Which of 13 crystals of space group R3m that contain phosphorus has a density of 4.68 g/cm³, within 0.08 g/cm³? The density is calculated with LDA in CP2K, one candidate at a time.

The mean atomic mass of each candidate, known beforehand, is listed here.

| candidate | mean atomic mass (u) |
|---|---|
| GaInAsP | 72.6 |
| BiPTe2S | 105.4 |
| Cd2PI | 95.7 |
| Ga3In2P5 | 59.4 |
| Ga4SbAs2P | 72.7 |
| In4SbAs2P | 95.2 |
| In4SbAsP2 | 89.7 |
| B5Sb2P3 | 39.0 |
| Al4SbAs2P | 51.3 |
| Ga7SbAs5P | 72.5 |
| CdGeP2 | 61.7 |
| Al3GaAsP3 | 39.8 |
| In2PN | 68.7 |

Among crystals of space group R3m that contain phosphorus, a higher mean atomic mass has mostly gone with a higher density in earlier results, and the search uses this as a guide.

For Cd2PI, the first candidate, the density comes out at 5.29 g/cm³. The result exceeds the target. Moving to a lower mean atomic mass, we take In4SbAsP2 (89.7 u), which gives 5.38 g/cm³. Against expectation, In4SbAsP2 moves the result away from the target. The mean atomic mass is therefore not the only factor, and further candidates follow. Since the value is above the target, the next candidate has a lower mean atomic mass: Ga4SbAs2P at 72.7 u, giving 5.26 g/cm³. That is too high, so a crystal with a lower mean atomic mass comes next: CdGeP2, with a mean atomic mass of 61.7 u. It gives 4.61 g/cm³. This crystal fits the requirement within the tolerance, which completes the search after four runs.